At which share of Ge replaced by Pb would the volume per atom of ScTaGe4 (F222) come to 19.1 Å³, within 0.4 Å³? This was determined by PBE calculations in VASP. Calculations could be carried out only at 0, 25, 50, 75 and 100 %.

The first run, at 50 %, gave 21.2 Å³. Being too high, the first result alone did not indicate which way to move. A second run at 0 % gave 17.2 Å³. From the last two runs, a linear estimate placed the target near 24 %. The nearest available setting, 25 %, gave 19.2 Å³. This was within the tolerance of the target, and the search ended after three runs.